## Finding the pressure that gives MoP (WC type) the lattice parameter a we want

At which pressure does MoP (WC type) reach a lattice parameter a of 3.184 Å, within 0.001 Å? I worked this out with PBEsol calculations in VASP. The setup allows runs at 0, 1.5, 3 and 4.5 GPa, but not at any other setting.

At 3 GPa, the first result was 3.192 Å.

With the current value too high, and given that pressure usually shortens the lattice parameters, the sensible next step was 4.5 GPa. It produced 3.184 Å.

That was close enough, so the search ended after two runs.